The target is a Debye temperature of 169.4 K for CdTe (zinc blende), within 1.0 K. The setting to vary is share of Te replaced by Se. Each run uses LDA in VASP. The settings at which a calculation may be performed are restricted to 0, 25, 50, 75 and 100 %.

The first run is at 50 %. It gives 173.0 K. The value is above the target. The direction is not yet known. A second run at 75 % gives 177.8 K. The last two runs give a straight line. That line hits the target at roughly 31 %. So the next run is at 25 %. It yields 169.2 K. The target is 169.4 K, and this is within the tolerance. We stop here.